This study identifies, by calculation, the share of Zn replaced by Cd required for the volume per atom of Zn3Sb2P4 (P-43m) to equal 27.118 Å³ within 0.100 Å³. All runs use PBE as implemented in the unnamed code. Runs are available exclusively at 0, 33.3, 66.7 and 100 %, and no intermediate settings were examined.

Starting at 66.7 %, we obtain 25.969 Å³. As the result lies below the target and the direction of change is not yet known, a second calculation is carried out at 100 %. It gives 27.081 Å³. As this matches 27.118 Å³ within the tolerance, the procedure is complete after two runs.